A target density among crystals of space group I-4m2 that contain oxygen

The question here is which of 10 crystals of space group I-4m2 that contain oxygen has a density of 4.9 g/cm³, within 0.1 g/cm³. We calculate the density for one candidate at a time, using MACE-MPA-0 in MACE. The mean atomic mass is known beforehand for all candidates and is given in the following table.

| candidate | mean atomic mass (u) |
|---|---|
| ZrTeO | 78.27 |
| ZrTiGe2O8 | 34.36 |
| ZrHfSi2O8 | 37.82 |
| ZrSnO4 | 45.66 |
| LuScTa2O8 | 59.15 |
| SrCu4PbO4 | 61.30 |
| TiVO4 | 27.13 |
| ErTaO4 | 68.70 |
| La3Ti2N3O4 | 51.54 |
| TiSiO4 | 23.32 |

Earlier results suggest a useful rule for crystals of space group I-4m2 that contain oxygen: those with a higher mean atomic mass mostly have a higher density. The search followed this rule.

The search begins with TiSiO4. Its density is 3.7 g/cm³. The result is below the target. We therefore pick ZrHfSi2O8, whose mean atomic mass is higher at 37.82 u, and obtain 5.6 g/cm³. The next candidate is chosen with a straight line through the last two results, which meets the target at a mean atomic mass of about 32.48 u. This is closest to ZrTiGe2O8 (34.36 u), which gives 4.9 g/cm³. This crystal is the one the search was after. Finding it took three runs in total.